**Candidate search for a given maximum atomic spin moment among films with (111) faces**

10 films with (111) faces are candidates. Goal: maximum atomic spin moment 0.732 μB within 0.090 μB. The maximum atomic spin moment of each is computed in turn with PBE in FLEUR MaX-R8.1. Structures: relaxed with PBEsol prior to these calculations. The table below lists the density of states near the Fermi level of every candidate, taken from earlier calculations.

| candidate | crystal structure | film | DOS within 0.2 eV of the Fermi level (states/eV per atom) |
|---|---|---|---|
| Fe2Co3Ni3(111) | – | 8 Å, Co at the surface | 0.96 |
| Ni(111) | – | 10 Å, Ni at the surface | 1.69 |
| Fe2Au3(111) | – | 12 Å, Fe at the surface | 1.02 |
| Fe3Ni2Mo3(111) | – | 8 Å, Mo at the surface | 1.11 |
| CoPd(111) | – | 9 Å, Co at the surface | 1.38 |
| Co(111) | fcc | 16.0 Å | 1.00 |
| CuRu3(111) | Cu3Au type | 8.6 Å | 1.66 |
| Fe2Co3Si4(111) | – | 9 Å, Fe at the surface | 0.37 |
| Fe3Pt3Ge2(111) | – | 8 Å, Pt at the surface | 0.65 |
| Mn2Ni3Pd3(111) | – | 8 Å, Pd at the surface | 1.07 |

Guide for the choice: in earlier results on films with (111) faces, those with a higher density of states near the Fermi level mostly had a smaller maximum atomic spin moment. The first candidate is Co(111), with a maximum atomic spin moment of 1.767 μB. Above target. CoPd(111), whose density of states near the Fermi level is higher at 1.38 states/eV per atom, gives 2.058 μB. For CoPd(111) the result moved the wrong way. This shows that density of states near the Fermi level alone does not determine the outcome. The search continues. A candidate with a higher density of states near the Fermi level should bring the value down. The next one is Ni(111), whose density of states near the Fermi level is 1.69 states/eV per atom, and it gives 0.702 μB. This crystal satisfies the search for 0.732 μB. Total: three runs.